SiGe (zinc blende): matching a target density by varying the biaxial strain in the (001) plane

The task was to set the biaxial strain in the (001) plane so that SiGe (zinc blende) had a density of 4.044 g/cm³, within 0.006 g/cm³. Calculations with Tersoff in LAMMPS 22 Jul 2025 answered it. The available settings were -2.4, -1.6, -0.8 and 0 %. No others could be used.

A first run at 0 % came out at 3.931 g/cm³.

So far the result was too low. It is known that stretching a crystal usually lowers its density. That pointed to -0.8 % as the next setting. The run gave 3.969 g/cm³.

A linear estimate put the target at about -2.38 %. The next run used -2.4 %, the nearest setting. Result: 4.045 g/cm³.

The target of 4.044 g/cm³ was met at -2.4 %, with 4.045 g/cm³. That took three runs.